Here, 10 films that contain niobium are candidates. One of them should have a surface energy of 2.7 J/m², within 0.1 J/m². The candidates are calculated one by one with LDA, using the unnamed code.

Values of mean nearest-neighbour distance from earlier calculations are available for all candidates. They are shown here.

| candidate | crystal structure | film | mean nearest-neighbour distance (Å) |
|---|---|---|---|
| NbMnGe(10-10) | P-62m | 5.5 Å | 2.484 |
| NbSiC2(10-10) | P6_3mc | 5.5 Å | 1.871 |
| Nb2CN(10-10) | R-3m | 4.5 Å | 2.018 |
| TiNbO4(010) | Cmmm | 6.7 Å | 1.893 |
| NbWCN(010) | Cm | 8.7 Å | 2.100 |
| TiTaNbC3(11-20) | P3m1 | 9.3 Å | 2.112 |
| TaNbC2(11-20) | P-6m2 | 9.0 Å | 2.140 |
| TaNbN2(100) | Imm2 | 4.4 Å | 2.080 |
| NbN(11-20) | WC type | 10.2 Å | 2.141 |
| NaNbO3(11-20) | R3c | 8.1 Å | 1.928 |

It has been found for films that contain niobium that, where the mean nearest-neighbour distance is larger, the surface energy is mostly higher as well. This guides the search.

1. For TiTaNbC3(11-20), taken first, a surface energy of 3.9 J/m² is found.
2. The value is too high. The next candidate, TiNbO4(010), has a smaller mean nearest-neighbour distance (1.893 Å). For it, 0.8 J/m² is obtained.
3. A straight line through the last two results puts the target at a mean nearest-neighbour distance of about 2.027 Å. Of the crystals left, Nb2CN(10-10) comes nearest, with 2.018 Å. It gives 3.3 J/m².
4. From a straight line through the last two results, about 1.988 Å is expected for the mean nearest-neighbour distance. NaNbO3(11-20) is nearest among those left, with 1.928 Å. It gives 1.3 J/m².

Among the untried candidates, none has a mean nearest-neighbour distance between 1.928 Å and 2.018 Å. This interval is where the wanted crystal is expected, given the results so far and the search rule. The search is therefore ended without a hit. The closest value was 3.3 J/m², for Nb2CN(10-10).